Finding the strain along [100] under uniaxial stress at which VNiAs2 (Pmn2_1) reaches a given maximum atomic spin moment

Here it is shown how the strain along [100] under uniaxial stress can be found at which the maximum atomic spin moment of VNiAs2 (Pmn2_1) equals 0.649 μB to within 0.010 μB. Each run is a calculation with PBEsol in VASP. The choice of settings is limited, since a run can be set up only at -1.6, -0.8, 0, +0.8 and +1.6 %.

A value of 0.583 μB is found in the first run, which is made at -1.6 %.

The first run was made at an end of the range, and the value obtained was too low. Only the settings on one side therefore remain, so -0.8 % is tried next. It gives 0.648 μB. The result is close enough to the target, 0.649 μB, and no further runs are needed. In total, two runs were made.